**Selection by volume per atom within a set of crystals that contain beryllium**

Using PBE in VASP, we calculated the volume per atom for one candidate at a time in order to find which of 13 crystals that contain beryllium reaches 26.0 Å³ within 0.6 Å³. For each candidate the mean atomic mass is already available, and the values are listed below.

| candidate | mean atomic mass (u) |
|---|---|
| LiBe4 (Cmmm) | 8.60 |
| Be6S (Fm-3m) | 12.30 |
| Be6S (P-31m) | 12.30 |
| ZrTa3Be (P4mm) | 128.62 |
| BeTl3 (Cu3Au type) | 155.54 |
| BeS4 (Cmmm) | 27.45 |
| Be5Ir (P-62m) | 39.55 |
| Be2CdTe3 (Imm2) | 85.54 |
| BeAl6 (Pm-3m) | 24.41 |
| Be3S2 (Imm2) | 18.23 |
| Mg2BeS3 (Pmm2) | 25.63 |
| Mg2BeS3 (P6_3mc) | 25.63 |
| Be4S (I4/mmm) | 13.62 |

In previous work on crystals that contain beryllium, crystals with a higher mean atomic mass were found for the most part to have a larger volume per atom. This observation informed the order in which candidates were examined.

We began with Mg2BeS3 (Pmm2), for which the volume per atom was calculated to be 23.7 Å³. Since the value was too low, Be5Ir was calculated next, its mean atomic mass of 39.55 u being higher. The result was 9.0 Å³. Against expectation, Be5Ir took the value further from the target. The mean atomic mass therefore does not determine the outcome on its own, and the search proceeded. With the result below the target, the search moved to ZrTa3Be, whose mean atomic mass is higher at 128.62 u, and obtained 18.6 Å³. To raise the value, a candidate with a higher mean atomic mass was selected. BeTl3, with 155.54 u, gave 26.1 Å³. This crystal thus satisfies the target of 26.0 Å³ and concludes the search.